**Screening films with (110) faces by ionisation energy**

We search among 12 films with (110) faces for one with an ionisation energy of 4.530 eV within 0.100 eV, computing one candidate after the other with PBE in SIESTA.

For each candidate, the table gives the band gap known from earlier calculations.

```
candidate          crystal structure                    film  band gap (eV)
SiGe(110)                zinc blende         7.9 Å, H-capped            1.4
SiSn(110)                zinc blende         6.4 Å, H-capped            1.4
TiSnS4(110)                     Imma                   7.6 Å            0.5
TiSnSe4(110)                    Imma                   5.3 Å            0.3
Ta2O5(110)                      Cmmm                  11.1 Å            2.3
Ba2YTaO6(110)                  Fm-3m                  12.0 Å            2.7
SiC(110)                 zinc blende         9.3 Å, H-capped            2.0
Li3Al3Br2F10(110)                  –  9 Å, Br at the surface            4.5
SiO2(110)                     C222_1                   4.4 Å            5.6
SnPb2S3(110)                  I4/mmm                  11.9 Å            1.2
InP(110)                 zinc blende                   4.2 Å            1.9
YScN2(110)                    P4/mmm                   7.1 Å            0.1
```

Earlier results for films with (110) faces show that those with a larger band gap mostly have a higher ionisation energy. We use this to guide the choice. First we compute SnPb2S3(110) and find an ionisation energy of 4.317 eV. Too low, so we turn to a larger band gap and pick SiGe(110) (1.4 eV). The result is 4.567 eV. This meets the target 4.530 eV, so this crystal is the one we look for. The search ends after two runs.